One of 11 crystals that contain magnesium is to be found whose minimum direct gap is 7.02 eV, to within 0.10 eV. PBE0 calculations in the unnamed code treat one candidate at a time. Before these calculations, each structure was relaxed with PBE. The mean atomic mass of each candidate is already known:

```
candidate  structure  mean atomic mass (u)
MgS        rock salt                 28.18
MgSe       rock salt                 51.64
MgS2            R-3m                 29.48
Mg2CdO3        P-3m1                 34.84
MgS           P6_3mc                 28.18
Mg2SiO4       spinel                 20.10
Mg2TiSiO6         R3                 22.06
Mg2TiO4       spinel                 22.92
MgTiO3           R-3                 24.03
La4MgS6O      P6_3mc                 65.69
MgO        rock salt                 20.15
```

Guide: among crystals that contain magnesium, earlier results link a higher mean atomic mass with a smaller minimum direct gap in most cases.

1. The first candidate is MgS (P6_3mc). Its minimum direct gap comes out as 5.11 eV.
2. Since the value is too low, the next candidate has a lower mean atomic mass: Mg2SiO4, with 20.10 u. Result: 7.38 eV.
3. The last two results give a linear estimate of about 21.38 u for the mean atomic mass. Among the rest, Mg2TiSiO6 (22.06 u) is nearest. It gives 5.95 eV.
4. The result is below the target. A lower mean atomic mass is needed, so MgO (20.15 u) comes next and gives 6.96 eV.

This matches the target of 7.02 eV, so this crystal is the one sought. The search ends after four runs.